For ZrW5N6 (P-31m), which strain along [1-100] under uniaxial stress gives a volume per atom of 10.456 Å³ within 0.004 Å³? Calculations with PBE in the unnamed plane-wave code decide. Restriction: the setting is limited to -1, -0.5, 0, +0.5 and +1 %.

Starting at 0 %: 10.500 Å³.

The value is too high. Given that stretching a crystal usually gives it more volume, the appropriate next setting is -0.5 %. The run with -0.5 % gives 10.478 Å³.

Estimate (straight line, last two runs): -1.00 %. Available setting closest to it: -1 %, with 10.457 Å³.

This is within the tolerance, and the search ends.